I looked for the shear strain between [110] and [001] at which the mean nearest-neighbour distance of PtBi4 (P4/nbm) hits 2.9541 Å (tolerance 0.0006 Å), using PBE in VASP. Runs are only available at 0, +1.8, +3.6 and +5.4 %.

First run at 0 %, result 2.9576 Å. The value from the first run, at the edge of the available settings, is too high. That leaves one direction only, and +1.8 % gives 2.9538 Å.

That is close enough, so the search stops after two runs. An interpolation between the runs puts exactly 2.9541 Å at about +1.66 %.